# Setting the thickness of a film with (111) faces to match a wanted mean nearest-neighbour distance for Ni (fcc)

We want to find the thickness of a film with (111) faces at which Ni (fcc) has a mean nearest-neighbour distance of 2.4494 Å, give or take 0.0020 Å. The runs use MACE-MPA-0 in MACE 0.3.16. Calculations are possible at 4.1, 10.2, 16.2 and 22.3 Å, and at no other settings.

Our first setting is 22.3 Å, which gives 2.4898 Å. With the first run at the end of the range already too high, every remaining candidate lies on one side. The workflow picks 16.2 Å and obtains 2.4897 Å.

We keep going the same way, now to 10.2 Å, since the last step did not reach the target. The result is 2.4895 Å. We are getting closer but are not there yet, so we continue to 4.1 Å and obtain 2.4488 Å. This meets the target within the tolerance. The search took four runs in total.